# Young's modulus among crystals of space group P3m1

We search 14 crystals of space group P3m1 for a Young's modulus of 302.31 GPa, within 9.00 GPa, calculating one candidate at a time with LDA in CP2K. The following table gives each candidate with its mean nearest-neighbour distance, taken from earlier calculations.

\begin{tabular}{lr}
\hline
candidate & mean nearest-neighbour distance (Å) \\
\hline
AlGaSbP & 2.4228 \\
In3AsP2 & 2.5426 \\
ZnCdTeSe & 2.5194 \\
SiPbC2 & 1.9730 \\
Si3Ge & 2.3456 \\
AlGa2SbP2 & 2.3844 \\
GaIn2Sb3 & 2.7109 \\
AlGaInP3 & 2.3674 \\
GaInSbAs & 2.5343 \\
Al3P2N & 2.1124 \\
GaAlN2 & 1.8931 \\
Al2GaSb2P & 2.4882 \\
AlGa2As2P & 2.3903 \\
Sn2Se3S & 2.6580 \\
\hline
\end{tabular}

Earlier results for crystals of space group P3m1 show that those with a larger mean nearest-neighbour distance mostly have a lower Young's modulus. This trend guides the choice of candidates.

The first candidate is In3AsP2, with a Young's modulus of 82.27 GPa. Below the target, the search moves to a smaller mean nearest-neighbour distance and takes SiPbC2 (1.9730 Å). This gives 279.86 GPa. A linear estimate from the last two results places the target near a mean nearest-neighbour distance of 1.9083 Å. The closest remaining candidate is GaAlN2, at 1.8931 Å, with 296.77 GPa. The crystal matches the target value 302.31 GPa within the tolerance, which ends the search.